Here we look for a crystal among 14 films that contain tin with a work function of 4.407 eV, within 0.100 eV, calculating the work function with PBE in Quantum ESPRESSO 7.5 candidate by candidate.

Here are the candidates together with their mean nearest-neighbour distance, as found in earlier calculations.

```
candidate          crystal structure                              film  mean nearest-neighbour distance (Å)
Li2SnPb(110)                 Heusler                             5.0 Å                                2.947
SnP(100)                        I4mm                            11.6 Å                                2.609
CuAuSn(001)                   I4/mmm                             6.5 Å                                2.742
Y2AlGe2Sn(100)                  C2/m                             5.2 Å                                2.945
AuSn4(001)                      Ccce                            13.3 Å                                2.841
ZrSnO4(001)                 I4_1/amd                             5.2 Å                                2.041
HfSn2(0001)                   P6_222                             5.1 Å                                2.908
GeSnBr(0001)                       –  7 Å, H-capped, Br at the surface                                2.502
La2Au2SnAs(11-20)              P-6m2                             9.4 Å                                2.825
LiSn(110)                       P2/m                             8.1 Å                                2.976
NiCuAgSn(110)                  F-43m                             6.6 Å                                2.650
Ni2CuSn(001)                    Cmcm                             6.5 Å                                2.571
Cu3Sn(0001)                 P6_3/mmc                             6.5 Å                                2.655
Mg2SiSnN4(100)                   I-4                             7.1 Å                                1.864
```

As a guide, earlier results show that films that contain tin with a larger mean nearest-neighbour distance mostly have a smaller work function.

Starting with Cu3Sn(0001), the calculation gives 4.514 eV. That is above the target. Next comes CuAuSn(001), with a larger mean nearest-neighbour distance of 2.742 Å, and it gives 4.386 eV. That matches 4.407 eV within the tolerance, so this crystal is the one sought, found after two runs.